Biaxial strain in the (001) plane needed for a given volume per atom in TaVN2 (Amm2)

The aim is to find the biaxial strain in the (001) plane at which TaVN2 (Amm2) has a volume per atom of 10.06 Å³, within 0.02 Å³. Method: PBE in SIESTA. The available settings are -0.8, 0, +0.8 and +1.6 %, and no others can be run.

The search starts at 0 %, with a result of 9.94 Å³. The value so far is too low. Since stretching a crystal usually gives it more volume, the next setting is +0.8 %. It gives 10.05 Å³. At +0.8 % the result is 10.05 Å³, which meets the target of 10.06 Å³ after two runs.